Calculations with PBEsol, run in VASP 6.6.1, are used to find the biaxial strain in the (11-20) plane at which InAs (wurtzite) has a density of 5.615 g/cm³ to within 0.007 g/cm³. Only the following settings can be calculated: -1, -0.5, 0, +0.5 and +1 %.

Starting at 0 % gives 5.578 g/cm³. -0.5 % is chosen next because the value is too low and stretching a crystal usually lowers its density. It gives 5.610 g/cm³. That meets the target of 5.615 g/cm³ within the tolerance, and the search stops after two runs.